The transverse strain of ScAl2InN4 (I-4) should come to -0.40 %, within 0.09 %. The question is which strain along [001] under uniaxial stress achieves this, and r2SCAN calculations in the unnamed code settle it. Runs were possible at a fixed set of values, namely -2.4, -1.2, +1.2 and +2.4 %.

At +2.4 %, the first calculation yields -0.88 %.

So far the value is too low. Physics tells us that a crystal that is stretched in one direction usually shrinks across it. That points the search toward -1.2 %. The run there gives 0.46 %.

Following a straight line through the last two points leads to about +1.1 %. The nearest setting on offer is +1.2 %, and it yields -0.45 %.

That is within the tolerance, so the search ends here.